At which share of Bi replaced by Sb does Bi6Te3Se4S2 (P-1) attain a density of 6.9 g/cm³ (tolerance 0.1 g/cm³)? This is addressed with r2SCAN+D3(BJ) calculations performed in VASP 6.6.1. Calculations are available only at the following settings: 0, 33.3, 50, 83.3 and 100 %.

An initial run at 83.3 % gives 6.1 g/cm³. Too low. To determine the trend, a second run is made at 33.3 %, yielding 6.9 g/cm³. This agrees with the target within the tolerance. The search ends after two runs.